### Finding the biaxial strain in the (0001) plane that gives Ga3InTeSe3 (P3m1) a chosen band gap

What biaxial strain in the (0001) plane gives Ga3InTeSe3 (P3m1) a band gap of 0.642 eV, within 0.020 eV? PBE+D3(BJ) calculations in the unnamed plane-wave code provide the answer. Calculations are available only at -1.5, -0.75, 0, +0.75 and +1.5 %.

The search starts at 0 %, which gives 0.371 eV. The value is too low. With one run the direction is unknown, so a second is made at -1.5 %, giving 0.645 eV. This meets the target of 0.642 eV within the tolerance after two runs.